The search covers 11 crystals of space group Fmmm. Target: a Debye temperature of 593.3 K, within 10.0 K. Each candidate is calculated in turn, with MACE-MPA-0 in MACE 0.3.16. Each candidate's mean atomic mass is listed below. No calculation is needed for it.

```json
[
  {"candidate": "Ta2Al9W", "mean atomic mass (u)": 66},
  {"candidate": "MnFe4Co6Ni4Pd", "mean atomic mass (u)": 61},
  {"candidate": "NbMo2", "mean atomic mass (u)": 95},
  {"candidate": "W3Mo2Si10", "mean atomic mass (u)": 68},
  {"candidate": "CoNiB", "mean atomic mass (u)": 43},
  {"candidate": "NbW2Mo2", "mean atomic mass (u)": 130},
  {"candidate": "Ba2Hf2S3O3", "mean atomic mass (u)": 78},
  {"candidate": "Nb2Re", "mean atomic mass (u)": 124},
  {"candidate": "Mn2Fe3", "mean atomic mass (u)": 55},
  {"candidate": "Nb2W3", "mean atomic mass (u)": 147},
  {"candidate": "Hf2W", "mean atomic mass (u)": 180}
]
```

Earlier results cover crystals of space group Fmmm. In these, the Debye temperature is mostly lower where the mean atomic mass is higher. The search uses this as a guide.

Ba2Hf2S3O3 is calculated first. It gives 354.5 K.

The value lies below the target. A candidate with a lower mean atomic mass is needed. CoNiB, at 43 u, gives 587.5 K.

This is the crystal that was looked for. The search took two runs.